Here's a search for the pressure at which ScTaSn2O6 (Fm-3m) has a band gap of 2.710 eV (tolerance 0.006 eV). All runs are HSE06, done in VASP 6.6.1. For the geometries, I used structures that had already been relaxed with r2SCAN, a different method. We can only run at 0, 5, 10 and 20 GPa, which means the closest match among those is the best we can report.

Starting at 5 GPa, the result is 2.743 eV. The value is above the target, but a single run doesn't show the direction. A second run at 10 GPa gives 2.712 eV. Good enough, as it's inside the tolerance, and the search ends there.